We seek, among 15 crystals of space group P3m1, a crystal whose mean nearest-neighbour distance equals 2.68 Å to within 0.03 Å, calculating the mean nearest-neighbour distance of each candidate in turn with MACE 0.3.16 using MACE-MPA-0.

The table below gives the mean atomic mass of each candidate, which is known beforehand.

\begin{tabular}{lr}
\hline
candidate & mean atomic mass (u) \\
\hline
Ga2InAsP2 & 65.2 \\
ZrHfNbN3 & 67.4 \\
Nb6WC2N5 & 59.7 \\
Cd2TeO & 92.1 \\
TiTa4NbC2N4 & 78.7 \\
Al2BP3 & 26.3 \\
Al3In3AsP5 & 54.6 \\
InCoNi & 77.5 \\
Ge5Pb2C & 98.7 \\
W2SiGeO8 & 49.7 \\
Au7SiGe & 164.4 \\
IrMo3 & 120.0 \\
RuMo & 98.5 \\
InAlN2 & 42.5 \\
AlGa2Sb2As & 80.8 \\
\hline
\end{tabular}

Among crystals of space group P3m1, earlier results indicate that a higher mean atomic mass mostly goes together with a larger mean nearest-neighbour distance, which served as a guide in selecting the next candidate.

The first candidate is InCoNi, whose mean nearest-neighbour distance comes out as 2.52 Å. As the result falls short of the target, the search turns to a crystal with a higher mean atomic mass, namely RuMo (98.5 u), and obtains 2.67 Å. This crystal is therefore the one that was sought, and the search ended there.